The question was at which share of Zr replaced by V the maximum zone-centre vibration frequency of ZrB2 (P6/mmm) would reach 776.6 cm⁻¹, within 9.0 cm⁻¹, and we answered it with PBEsol calculations in Quantum ESPRESSO 7.5. Only the settings 0, 33.3, 66.7 and 100 % are admissible for the calculations.

We started at 33.3 % and got 851.4 cm⁻¹. The value was above the target, but a single point did not show the direction, so we tried 0 % next and got 782.4 cm⁻¹. So we had hit the target within the tolerance and stopped.